We are looking for a crystal among 11 silver-doped crystals whose change in volume per atom is 6.9 %, give or take 0.1 %. Each candidate is calculated separately with SevenNet-l3i5 in SevenNet. From earlier calculations we already know the distance to the site's neighbours of every candidate. The values are collected here:

```json
[
  {"candidate": "LaYCuAuO4", "crystal structure": "P-6m2", "defect": "Ag-doped, cell of 48 atoms", "mean distance to neighbours (Å)": 2.0388},
  {"candidate": "AlCuIr", "crystal structure": "Pmmm", "defect": "Ag-doped, cell of 24 atoms", "mean distance to neighbours (Å)": 2.8914},
  {"candidate": "Pd", "crystal structure": "fcc", "defect": "Ag-doped, cell of 27 atoms", "mean distance to neighbours (Å)": 2.8224},
  {"candidate": "Al4CuPt", "crystal structure": "P4/mmm", "defect": "Ag-doped, cell of 24 atoms", "mean distance to neighbours (Å)": 2.6870},
  {"candidate": "GeO2", "crystal structure": "P4_2/mnm", "defect": "Ag-doped, −2% biaxial strain in the (001) plane, cell of 24 atoms", "mean distance to neighbours (Å)": 2.0351},
  {"candidate": "YMg", "crystal structure": "CsCl type", "defect": "Ag-doped, cell of 32 atoms", "mean distance to neighbours (Å)": 3.0724},
  {"candidate": "InGaZnO4", "crystal structure": "R3m", "defect": "Ag-doped, cell of 28 atoms", "mean distance to neighbours (Å)": 2.2726},
  {"candidate": "BaCuSi2P3", "crystal structure": "P2_1/m", "defect": "Ag-doped, cell of 42 atoms", "mean distance to neighbours (Å)": 2.5402},
  {"candidate": "Hg5Te3Se2", "crystal structure": "R3m", "defect": "Ag-doped, cell of 30 atoms", "mean distance to neighbours (Å)": 2.7959},
  {"candidate": "SiO2", "crystal structure": "P4_2/mnm", "defect": "Ag-doped, cell of 24 atoms", "mean distance to neighbours (Å)": 2.0249},
  {"candidate": "Li2InNi", "crystal structure": "F-43m", "defect": "Ag-doped, cell of 32 atoms", "mean distance to neighbours (Å)": 2.7271}
]
```

For silver-doped crystals, earlier results suggest that the distance to the site's neighbours and the change in volume per atom move in opposite directions: a larger distance to the site's neighbours mostly means a smaller change in volume per atom. The choice of candidate follows this rule. We start with Ag-doped Li2InNi, which gives 0.8 %. Since the result is too low, the next candidate should have a smaller distance to the site's neighbours. We take Ag-doped SiO2 (2.0249 Å) and get 6.9 %. This is the one we were looking for, found after two runs.